**Searching crystals of space group P4mm for a given maximum zone-centre phonon frequency without LO shift**

Which of these 14 crystals of space group P4mm has a maximum zone-centre phonon frequency without LO shift of 964.97 cm⁻¹, within 30.00 cm⁻¹? We calculate the maximum zone-centre phonon frequency without LO shift one candidate at a time with PBEsol in VASP 6.6.1.

Here is the mean nearest-neighbour distance of each candidate, as found in earlier calculations.

| candidate | mean nearest-neighbour distance (Å) |
|---|---|
| NaTi2PC | 2.232 |
| Mg2ZnHgSe4 | 2.628 |
| Cu2Ag2TeSe | 2.661 |
| CrMoO6 | 1.710 |
| MnFeNiPt | 2.528 |
| CaTaNO2 | 2.032 |
| CuRuMo2 | 2.614 |
| CsY2AsC | 2.708 |
| BaCa2AsP | 2.843 |
| CsInBrCl | 3.387 |
| BaTaNO2 | 2.133 |
| SrTaNO2 | 2.096 |
| ReMoO6 | 1.838 |
| ScAl2InN4 | 2.015 |

In earlier results for crystals of space group P4mm, the maximum zone-centre phonon frequency without LO shift was mostly lower where the mean nearest-neighbour distance was larger. This tells us which candidate to try next. For CaTaNO2, the first candidate, the maximum zone-centre phonon frequency without LO shift is 772.87 cm⁻¹. Too low, which points to a smaller mean nearest-neighbour distance. CrMoO6, at 1.710 Å, gives 1048.20 cm⁻¹. The linear estimate from the last two results is a mean nearest-neighbour distance of about 1.807 Å. Of those left, ReMoO6 is nearest at 1.838 Å: 946.90 cm⁻¹. This is the crystal we were after, found after three runs.